**Screening crystals that contain selenium for a prescribed volume per atom**

We search 11 crystals that contain selenium for a volume per atom of 23.89 Å³ within 0.40 Å³. The volume per atom of each candidate is calculated separately with SevenNet-l3i5 in SevenNet.

The mean atomic mass of each candidate is already known and is listed below.

| candidate | mean atomic mass (u) |
|---|---|
| CrCo2Se4 (C2/m) | 69 |
| Mg2Se3C2O3 (C2) | 36 |
| Gd2SeO2 (P-3m1) | 85 |
| Al4TeSeO4 (Cmmm) | 38 |
| MgSe (rock salt) | 52 |
| Mg2SnSe2O2 (Cm) | 51 |
| Rb2Se (antifluorite) | 83 |
| Sn2PbSe3 (P-3m1) | 114 |
| AlWSe3S (Amm2) | 80 |
| Zr2HfNbSe8 (Pmm2) | 90 |
| SrCaSn2Se6 (Imm2) | 84 |

Earlier results for crystals that contain selenium show that those with a higher mean atomic mass mostly have a larger volume per atom. This guides the choice among the candidates.

The search starts with Mg2Se3C2O3, which gives 20.36 Å³. Since the value is too low, Mg2SnSe2O2 is taken next for its higher mean atomic mass of 51 u. The result is 22.37 Å³. A linear estimate from the last two results places the target near a mean atomic mass of 62 u. The closest remaining candidate is CrCo2Se4, at 69 u, which gives 17.46 Å³. The rule of thumb fails for CrCo2Se4, whose result moved away from the target. The mean atomic mass does not account for everything. Since the value is too low, Zr2HfNbSe8 is taken next for its higher mean atomic mass of 90 u. The result is 23.81 Å³. The crystal therefore meets the target. No further candidates were examined.